# Screening films that contain phosphorus for a target surface energy

The aim is to identify, among 14 films that contain phosphorus, a crystal whose surface energy is 1.21 J/m² within 0.02 J/m². Candidates are calculated sequentially with MACE-MPA-0+D3(BJ), using MACE 0.3.16.

Earlier calculations give the following values of mean nearest-neighbour distance for the candidates.

```
candidate,crystal structure,film,mean nearest-neighbour distance (Å)
Al4GaP5(100),Imm2,7.8 Å,2.324
In5As3P2(11-20),R3m,4.2 Å,2.559
AgP2(001),P2_1/c,10.7 Å,2.258
Ga3AsP2(010),Imm2,11.7 Å,2.356
BP(110),zinc blende,8.0 Å,1.896
In4AsP3(11-20),R3m,10.5 Å,2.542
Ga2AsP(010),Cm,11.7 Å,2.369
In5Sb2AsP2(11-20),R3m,6.5 Å,2.618
Al3As2P(11-20),P3m1,4.0 Å,2.364
Al3P2N(11-20),P3m1,7.2 Å,2.086
Cd2P3I(001),C2/c,7.4 Å,2.485
In5SbAs2P2(100),Imm2,4.4 Å,2.582
MgZnPI(11-20),P3m1,8.5 Å,2.414
Ga2InAs2P(100),Imm2,8.1 Å,2.435
```

Within films that contain phosphorus, earlier results associate a larger mean nearest-neighbour distance mostly with a lower surface energy, which guides the choice. The first candidate is Al3As2P(11-20), with a calculated surface energy of 0.88 J/m². This is below the target, so a crystal with a smaller mean nearest-neighbour distance is taken next: Al4GaP5(100), with a mean nearest-neighbour distance of 2.324 Å. It gives 1.06 J/m². The result is too low. The next candidate therefore has a smaller mean nearest-neighbour distance: AgP2(001), at 2.258 Å, which gives 1.20 J/m². This meets the target within the tolerance, and the crystal sought is thus identified.